For TaVO5 (Pmn2_1), I look for the thickness of a film with (100) faces at which the electron affinity comes to 4.500 eV, within 0.010 eV, using revPBE in SIESTA. Before these calculations, PBE serves to relax the crystal structures. Keep in mind that the setup allows 3.8, 5.6, 7.5 and 9.4 Å and nothing else.

My first run is at 3.8 Å. It gives 4.376 eV.

A value below the target came from the very first run, which used an extreme setting. Only the settings on the opposite side are left, and 5.6 Å is tried next, giving 4.493 eV. This lies within the tolerance, so I stop the search.